To find the share of Te replaced by Se that brings the band gap of MoTe2 (single layer) to 1.54 eV (within 0.02 eV), a series of PBEsol calculations was run in SIESTA. Only the following settings can be checked: 0, 16.7, 66.7, 83.3 and 100 %.

At 0 %, the starting point, the result is 1.20 eV. Too low at the extreme setting means every candidate left lies on one side of it. The next run uses 66.7 % and returns 1.44 eV. Drawing a straight line through the last two results puts the target near 94 %. At 100 %, the nearest setting available, the result is 1.60 eV. The next setting comes from a straight line through the last two runs, which hits the target at roughly 88 %. Nearest available is 83.3 %, with 1.53 eV. This lies within tolerance of the target of 1.54 eV, and the search ends after four runs.